Which of 16 crystals that contain silicon has a maximum zone-centre phonon frequency without LO shift of 988 cm⁻¹, within 30 cm⁻¹? I calculated the maximum zone-centre phonon frequency without LO shift for one candidate at a time, using PET-OMAD-S in UPET.

Earlier calculations already give the mean nearest-neighbour distance of every candidate. They are listed below.

| candidate | structure | mean nearest-neighbour distance (Å) |
|---|---|---|
| Ti3Ta3Si4 | Amm2 | 2.4952 |
| ZrMoSi | Fmmm | 2.6127 |
| ZrTiSi2 | P-6m2 | 2.5328 |
| Si7C | Amm2 | 2.1358 |
| SiGe3Sn2 | Imm2 | 2.5191 |
| MgSiN2 | R3m | 1.7871 |
| Si5Ge | P3m1 | 2.3573 |
| ZrTi7Si8 | Pmmm | 2.6319 |
| Hf5Pt3Si8 | Pm | 2.5156 |
| Ta2NbSi6 | C222 | 2.5651 |
| Si5Ge7 | P3 | 2.3840 |
| SiGeO4 | I-4 | 1.6496 |
| TiAgSi2 | P4/nmm | 2.6231 |
| WSiC2 | R3m | 1.9241 |
| BaZn2Si2 | I4/mmm | 2.6668 |
| MgSiO3 | R-3 | 1.8182 |

The choice of candidates rests on earlier results for crystals that contain silicon: those with a larger mean nearest-neighbour distance mostly have a lower maximum zone-centre phonon frequency without LO shift.

1. First candidate: Ta2NbSi6, giving 391 cm⁻¹.
2. The value is too low, so a smaller mean nearest-neighbour distance is needed. SiGeO4, at 1.6496 Å, gives 990 cm⁻¹.

This crystal is the one being sought, so the search ends after two runs.